Screening crystals that contain hafnium for a specified maximum zone-centre phonon frequency without LO shift

The aim is to find, among 10 crystals that contain hafnium, one with a maximum zone-centre phonon frequency without LO shift of 220 cm⁻¹, within 20 cm⁻¹. Candidates are calculated one by one with LDA in Quantum ESPRESSO. The mean nearest-neighbour distance of each candidate is known from previous calculations:

```
candidate      structure  mean nearest-neighbour distance (Å)
HfTiN2             P-6m2                               2.1513
HfGeO4              Cmmm                               1.9214
HfSe2          CdI2 type                               2.6352
BaSrHfTiO6          Pmm2                               2.0936
HfTi2C3           I4/mmm                               2.1219
Hf2TiC3            P-3m1                               2.2285
Sr2HfTiO6           I4/m                               2.0756
HfMnIrGe           F-43m                               2.6359
HfC            rock salt                               2.2885
HfPdSn      half-Heusler                               2.7014
```

Among crystals that contain hafnium, a larger mean nearest-neighbour distance mostly goes with a lower maximum zone-centre phonon frequency without LO shift, according to earlier results. The search uses this.

The first candidate is Sr2HfTiO6, with a calculated maximum zone-centre phonon frequency without LO shift of 842 cm⁻¹. This is too high, so the next candidate has a larger mean nearest-neighbour distance: HfPdSn, with 2.7014 Å. It gives 198 cm⁻¹. The straight line through the last two results reaches the target at a mean nearest-neighbour distance of about 2.6800 Å, and HfMnIrGe (2.6359 Å) is closest among those left. It gives 231 cm⁻¹. This crystal meets the criterion, so no further candidates are checked.